This memo tracks a search on CdTe (zinc blende). The share of Te replaced by Se is varied until the longitudinal speed of sound is 3.392 km/s within 0.020 km/s. All runs use PBE+D3(BJ) in CP2K. The run grid is fixed at 0, 25, 50, 75 and 100 %. Points between these settings cannot be run.

We begin at 100 % and get 3.516 km/s. Too high on the first run, which used an end setting. The remaining settings all lie on one side. Next: 75 %. Result: 3.385 km/s. This is within the tolerance. The search ends after two runs.